### The mean nearest-neighbour distance of crystals that contain cobalt and a search for a set value

The task is to find, among 14 crystals that contain cobalt, a crystal whose mean nearest-neighbour distance is 2.59 Å within 0.01 Å. Each candidate is calculated in turn with RPBE, using GPAW 26.7.0. For all candidates, the mean atomic mass is known in advance:

| candidate | mean atomic mass (u) |
|---|---|
| Al2CoRu (P4/mmm) | 53 |
| Al4Co3Ru (Im-3m) | 48 |
| FeCo (CsCl type) | 57 |
| Al4CoRu3 (Im-3m) | 59 |
| Al6CoPt (P-6m2) | 52 |
| Al6CoAg (P-6m2) | 41 |
| Co2Cu (P4/mmm) | 60 |
| CoSi2 (fluorite) | 38 |
| Co2AgSn (F-43m) | 86 |
| TiAlCoMo (F-43m) | 57 |
| GaCo (CsCl type) | 64 |
| Al6CoRh (P-6m2) | 40 |
| TiCoNiMo (F-43m) | 65 |
| AlCo (CsCl type) | 43 |

The choice of candidate rests on a trend from earlier results for crystals that contain cobalt. Those with a higher mean atomic mass mostly show a larger mean nearest-neighbour distance.

1. The first candidate is FeCo, with a mean nearest-neighbour distance of 2.49 Å.
2. Below the target: the next choice is TiCoNiMo, with a higher mean atomic mass of 65 u, giving 2.59 Å.

TiCoNiMo meets the target with 2.59 Å.